Among 13 crystals that contain hafnium, we are looking for a volume per atom of 29.8 Å³, within 0.4 Å³, calculating one candidate after another with PBE in VASP 6.6.1.

The mean atomic mass is already known for every candidate and is listed below.

| candidate | structure | mean atomic mass (u) |
|---|---|---|
| HfCuSi3 | P4mm | 65.3 |
| ScHf2 | P6_3/mmc | 134.0 |
| Na2Hf | cubic Laves | 74.8 |
| Hf3CrF | Pm-3m | 121.3 |
| Hf3NbO | R-3m | 128.9 |
| Hf2Ti | P6/mmm | 134.9 |
| HfS4 | I4/m | 61.3 |
| HfS4 | P4/mmm | 61.3 |
| HfC5 | P-6m2 | 39.8 |
| Hf3Br2 | Cmmm | 139.1 |
| Hf3TiN3 | P6/mmm | 89.3 |
| HfPdSe2 | P4/mmm | 110.7 |
| Hf2F | P6/mmm | 125.3 |

Earlier results for crystals that contain hafnium show that those with a higher mean atomic mass mostly have a larger volume per atom. We use this to guide the choice.

Starting with HfPdSe2, we get a volume per atom of 20.5 Å³. To bring the value up to the target, we chose a crystal with a higher mean atomic mass, namely Hf3Br2 at 139.1 u. The result is 29.9 Å³. So this is the crystal we were looking for, and the search ends after two runs.